### Which of the crystals of space group P3m1 that contain silicon has the bulk modulus we need

This search covers 13 crystals of space group P3m1 that contain silicon and looks for a bulk modulus of 176 GPa within 5 GPa, using MACE-MPA-0 as implemented in MACE for one candidate after another. Earlier calculations give the formation energy for each candidate, as listed below.

| candidate | formation energy (eV/atom) |
|---|---|
| Si11Ge | 0.004 |
| Si11Pb | 0.117 |
| SiGePbC | 0.597 |
| MoSi4C5 | -0.109 |
| Si6GePb2C7 | 0.365 |
| Si20Sn3C | 0.123 |
| CoNiIrSi6 | -0.446 |
| Ni2Ir3RuSi3 | -0.185 |
| Si11Sn | 0.056 |
| Si3PbC4 | 0.299 |
| NdMn6Si3Ge3 | -0.348 |
| Pt3Ir5Si4 | -0.454 |
| HgSiSbN | 0.342 |

To pick candidates we lean on earlier results for crystals of space group P3m1 that contain silicon: those with a higher formation energy mostly have a lower bulk modulus.

Our first calculation is for Si11Sn: 80 GPa. Since we fell short, we look for a lower formation energy. Pt3Ir5Si4, at -0.454 eV/atom, gives 193 GPa. Drawing a straight line through the last two points, we expect the target near a formation energy of -0.377 eV/atom. So we take NdMn6Si3Ge3 (-0.348 eV/atom) and get 120 GPa. Fitting a straight line to the last two results gives an estimated formation energy of -0.429 eV/atom. CoNiIrSi6, at -0.446 eV/atom, is the best match left. It yields 175 GPa. That is close enough to 176 GPa, and this crystal is the one we were after.